Aim: find the share of As replaced by P at which the lattice parameter a of Al2SbAs (R3m) reaches 7.221 Å, within 0.010 Å. Calculations with PBEsol in GPAW answer this. Only the settings 0, 33.3, 66.7 and 100 % can be computed.

Run 1 is at 0 %. It gives 7.246 Å. The first run used a setting at one end of the range. Its value was too high. Only settings on one side remain. The next run uses 66.7 %. It gives 7.151 Å. The results at 0 % and 66.7 % bracket the target. So 33.3 % is next. Result: 7.198 Å. No setting meets the tolerance. The neighbouring settings 0 % and 33.3 % give results on either side of 7.221 Å. Neither is close enough. The closest is 33.3 %, with 7.198 Å. A straight line between the two results reaches 7.221 Å at about 17 %.